To locate the biaxial strain in the (0001) plane giving a density of 4.060 g/cm³ (within 0.010 g/cm³) for Al2O3 (R-3c), a series of MACE-MPA-0+D3(BJ) calculations was run in MACE 0.3.16. The grid of settings comprised -2, -1, 0, +1 and +2 % only.

The first run, at +2 %, gave 3.836 g/cm³. The run so far had given a value that was too low. The next setting, +1 %, was taken on the side indicated because stretching a crystal usually lowers its density. It yielded 3.892 g/cm³. According to a linear estimate based on the last two runs, the target lay at about −2.0 %. The next run was therefore made at −2 %, giving 4.067 g/cm³. The value was within the tolerance, and the search was complete after three runs.